Locating the biaxial strain in its plane at which P (single layer) attains a given minimum direct gap

This section reports on a search for the biaxial strain in its plane at which P (single layer) attains a minimum direct gap of 0.73 eV, with a tolerance of 0.02 eV. All runs use PBE in GPAW. It should be noted that results can be obtained only at -1.6, -0.8, 0, +0.8 and +1.6 %.

The initial run was made at -0.8 % and produced 0.82 eV. The value exceeds the target, but from one run it cannot be told which way to go. A second calculation at +0.8 % was carried out for this reason and yielded 0.97 eV.

On a straight-line estimate through the last two results, the target lies at about -1.76 %. The next run was therefore made at -1.6 %, the nearest possible setting, and gave 0.74 eV. The search is therefore complete, having required three runs in total.